Screening crystals with the cubic perovskite structure by bulk modulus

The search covers 8 crystals with the cubic perovskite structure. The goal is a bulk modulus of 187.0 GPa, within 7.0 GPa. Each candidate is calculated in turn with revTPSS in VASP 6.6.1.

Earlier calculations give the volume per atom for each candidate. They are listed below.

```
candidate  volume per atom (Å³)
BaTiO3                   12.953
PbTiO3                   12.324
SrTiO3                   12.136
HfPbO3                   14.056
CsCaBr3                  37.677
CsPbBr3                  42.233
PbZrO3                   14.473
CaTiO3                   11.663
```

The candidates are crystals with the cubic perovskite structure. In earlier results for such crystals, a larger volume per atom mostly went with a lower bulk modulus. This rule guides the search.

SrTiO3 goes first and gives 179.3 GPa. This is below the target. A candidate with a smaller volume per atom is needed, and CaTiO3 (11.663 Å³) is chosen. It gives 182.6 GPa. This crystal meets the target of 187.0 GPa. The search stops here.